To identify a crystal with a band gap of 2.3 eV (tolerance 0.1 eV) among 11 crystals of space group Cm, PBE+D3(BJ) calculations were run in GPAW for one candidate at a time. These calculations were performed on structures previously relaxed with PBE. For all candidates, the mean atomic mass had been determined previously. The values are listed below.

| candidate | mean atomic mass (u) |
|---|---|
| AlGaIn2As2P2 | 67 |
| AlIn2As2P | 73 |
| AlGaIn3As2P3 | 68 |
| MgZn3Se4 | 67 |
| Al2Ga5InN8 | 39 |
| MgZn3S4 | 44 |
| Ga2SiGeO7 | 32 |
| Al2SbP | 52 |
| LuAlGa2O6 | 44 |
| Al3GaIn2N6 | 39 |
| Al3GaO6 | 25 |

For crystals of space group Cm, previous results indicated that a higher mean atomic mass was mostly accompanied by a smaller band gap. This trend was used to choose the next candidate.

The first candidate was Al2SbP, for which the band gap came out as 0.9 eV.

As the last result was too low, the search moved to a lower mean atomic mass and took Ga2SiGeO7 (32 u), giving 2.3 eV.

This crystal was therefore the one sought, and the search ended.